**Selection of a candidate from films with (110) faces on the basis of ionisation energy**

The aim of this search is to identify, among 11 films with (110) faces, one whose ionisation energy equals 4.59 eV to within 0.08 eV. Each candidate was calculated individually with GPAW at the PBE level.

Earlier calculations provide the band gap for every candidate. These values are collected in the following table.

| candidate | crystal structure | film | band gap (eV) |
|---|---|---|---|
| InN(110) | zinc blende | 10.7 Å | 0.4 |
| NaCl(110) | rock salt | 4.0 Å | 4.5 |
| AlBAs2(110) | C2/m | 3.5 Å | 0.3 |
| Si2Sn(110) | Imma | 7.7 Å, H-capped | 1.5 |
| SrCO3(110) | Pnma | 8.4 Å | 3.1 |
| SiGe(110) | zinc blende | 7.9 Å, H-capped | 1.3 |
| LiCl(110) | rock salt | 7.2 Å | 5.2 |
| KTlI2(110) | P4/mmm | 6.1 Å | 2.8 |
| Na2Te(110) | antifluorite | 7.8 Å | 1.9 |
| MgCdO2(110) | P4/mmm | 4.6 Å | 0.5 |
| Ge5Sn(110) | C2/m | 7.9 Å, H-capped | 1.3 |

The choice of the next candidate draws on earlier results for films with (110) faces, in which a larger band gap was mostly accompanied by a higher ionisation energy.

1. The first calculation, for LiCl(110), yields an ionisation energy of 6.87 eV.
2. Since the result is too high, a candidate with a smaller band gap was selected, namely MgCdO2(110) (0.5 eV), which gives 4.29 eV.
3. As the result falls short of the target, we turned to SiGe(110), whose band gap is larger (1.3 eV). The calculated value is 4.62 eV.

Its value matches the target of 4.59 eV within the tolerance, so this is the crystal being looked for.